For ZrCl4 (P2/c) we seek the pressure that brings its mean nearest-neighbour distance to 2.3641 Å, allowing a tolerance of 0.0010 Å. The calculations are run with PBE+D3(BJ) in GPAW 26.7.0. The calculations can be carried out only at the following settings: 0, 1.5, 3 and 6 GPa.

A first calculation at 0 GPa yields 2.3918 Å. Our value is too high at this stage. Since pressure usually brings the atoms closer together, the next setting to try is 3 GPa, and it gives 2.3765 Å. Drawing a straight line through the two most recent results, we expect the target near 5.4 GPa. We therefore run at 6 GPa, the closest setting to hand, and obtain 2.3643 Å. This meets the target of 2.3641 Å within the tolerance, and the search ends after three runs.

For reference, the following table gathers every run made in this exercise, in the order performed.

| pressure (GPa) | mean nearest-neighbour distance (Å) |
|---|---|
| 0 | 2.3918 |
| 3 | 2.3765 |
| 6 | 2.3643 |